The question here is at which biaxial strain in the (001) plane the density of CoNiPt6Si8 (Cm) reaches 10.59 g/cm³, within 0.01 g/cm³. Calculations with SevenNet-l3i5 in SevenNet 0.13.0 are used to answer it. Calculations are available only at the following settings: 0, +1, +2 and +3 %.

The first run, at 0 %, gives 10.78 g/cm³.

The value so far is too high. Since stretching a crystal usually lowers its density, the next setting to try is +1 %, which gives 10.68 g/cm³.

A straight line through the last two runs reaches the target at about +1.9 %. The nearest available setting is +2 %, which gives 10.58 g/cm³.

With that, the target is met within the tolerance, and the search ends.